We look for a crystal with a volume per atom of 25.1 Å³, within 0.8 Å³, among 13 crystals that contain bismuth. Candidates are calculated one at a time with MACE-MPA-0, using MACE. The table below lists the mean atomic mass of each candidate, which is already known.

| candidate | structure | mean atomic mass (u) |
|---|---|---|
| CaMnBiAs | I4/mmm | 94.7 |
| GaBi2SbTe6 | Cm | 137.5 |
| SrCa2BiP | P4/mmm | 81.5 |
| LiHf2BiO6 | I-42m | 66.9 |
| GaPbBiTe4 | I-4m2 | 142.3 |
| IrBi2 | P2_1/c | 203.4 |
| MnFeBi2O6 | R-3 | 62.5 |
| Ba2NbBiO6 | Fm-3m | 67.3 |
| YBi2 | Cmce | 169.0 |
| BaFePbBiO6 | F-43m | 70.5 |
| Ba3Bi2O6 | I4/mmm | 84.2 |
| KLiNbBiO6 | R3 | 44.4 |
| TlBiSe2 | R-3m | 142.8 |

The selection is guided by a trend seen in earlier results for crystals that contain bismuth: a higher mean atomic mass mostly comes with a larger volume per atom.

We start with KLiNbBiO6, which gives 13.8 Å³. Since the value is too low, the next choice is Ba3Bi2O6, with a higher mean atomic mass of 84.2 u. The result is 20.0 Å³. The result is below the target. We therefore move to a crystal with a higher mean atomic mass, namely CaMnBiAs (94.7 u), which gives 24.9 Å³. The result lies within the tolerance, which makes this the crystal the search set out to find.